For GaS (P6_3/mmc), we look for the number of layers that brings the ionisation energy to 6.27 eV, allowing a tolerance of 0.03 eV. Each run is a calculation with HSE06@PBE in GPAW. The structures used here were not relaxed with the same method. They had been relaxed earlier with PBE+D3(BJ). It is worth stating the constraint explicitly: the only settings available for runs are 1, 2, 3 and 4 layers.

A first run at 4 layers yields 6.19 eV.

The first run used a setting at one end of the available range, and its value came out too low. Only settings on one side remain, so the next run uses 2 layers. It gives 6.46 eV.

The target lies between the results at 2 layers and 4 layers, so we try 3 layers, which lies between them. It gives 6.28 eV.

That meets the tolerance, and we can stop after three runs.

The following table gathers the runs from the preceding steps, kept in their original order.

| layers | ionisation energy (eV) |
|---|---|
| 4 | 6.19 |
| 2 | 6.46 |
| 3 | 6.28 |